The question here is which biaxial strain in the (11-20) plane gives Y2SO2 (P-3m1) a minimum direct gap of 3.043 eV, within 0.010 eV. I calculated it with LDA in VASP 6.6.1. Before these calculations, the structures had been relaxed with PBE. I have -1, 0, +1 and +2 % to choose from when setting up runs, and nothing in between.

Starting at 0 %, I get 3.136 eV. That is too high, and one run does not show which way to go, so I tried +1 %. It gives 3.037 eV. This lies within the tolerance, which ends the search after two runs.